We want to find the pressure at which MgGeO3 (R-3) has a lattice parameter a of 4.980 Å, to within 0.005 Å, using PET-OMat-S in UPET. The settings open to us are 0, 1.5, 3 and 6 GPa, and no runs are possible in between.

The first run, at 0 GPa, gives 5.012 Å. Our current value is too high. Physics points the way here: pressure usually shortens the lattice parameters. Following that, we moved to 1.5 GPa and obtained 5.000 Å. From a straight line through the previous two points, the target should lie at roughly 4.0 GPa. Running at the nearest setting, 3 GPa, gives 4.988 Å. The change was in the right direction but not large enough, so the next run at 6 GPa goes further and gives 4.965 Å. We have to stop here without a match. The settings 3 GPa and 6 GPa sit next to each other, and their results bracket the target of 4.980 Å, but both miss it by more than the tolerance allows. The better one is 3 GPa, at 4.988 Å, and a straight line between them crosses the target near 4.0 GPa.